**Finding the strain along [010] under uniaxial stress that gives TaW2Mo (P2/m) its target transverse strain**

We want the strain along [010] under uniaxial stress at which the transverse strain of TaW2Mo (P2/m) comes to 0.7 %, give or take 0.1 %. Calculations with PBEsol in Quantum ESPRESSO 7.5 should tell us. The settings available for runs are -2, -1, +1 and +2 %, and only those.

Starting point: +1 %, which gives -0.3 %.

So far the result is too low. We know that a crystal that is stretched in one direction usually shrinks across it, so that points to -2 % as the next setting. It gives 0.7 %. This one is within tolerance. -2 % gives 0.7 % against a target of 0.7 %, found in two runs.